Searching crystals that contain silver for a target density

We screened 10 crystals that contain silver for a density of 16.78 g/cm³, within 0.20 g/cm³, by calculating one candidate at a time with r2SCAN in VASP.

The mean atomic mass, already known for every candidate, is listed in the following table.

```
candidate              mean atomic mass (u)
Cu2AgSn (P-6m2)                       88.42
AgW3 (Fm-3m)                         164.85
AlAgTeSe (I2_12_12_1)                 85.36
Zn3Ag3Sn2 (Pm)                        94.65
Mg2Cd3Ag3 (P-6m2)                     88.68
Cs2NaAgF6 (Fm-3m)                     51.07
In3Ag3BiSb (Pm)                      124.85
CuAg5Sn2 (Pm)                        105.04
Cs2AgBiBr6 (Fm-3m)                   106.21
AgSn2 (P6/mmm)                       115.10
```

Previous results on crystals that contain silver showed the mean atomic mass and the density mostly rising together, those with a higher mean atomic mass having a higher density. This guided the search. The calculation for Cs2AgBiBr6, the first candidate, yielded 4.84 g/cm³. The value lay below the target, and the search moved to a higher mean atomic mass. The candidate AgW3, with a mean atomic mass of 164.85 u, gave 16.85 g/cm³. The search among crystals ended here, as this candidate matched the target within the tolerance.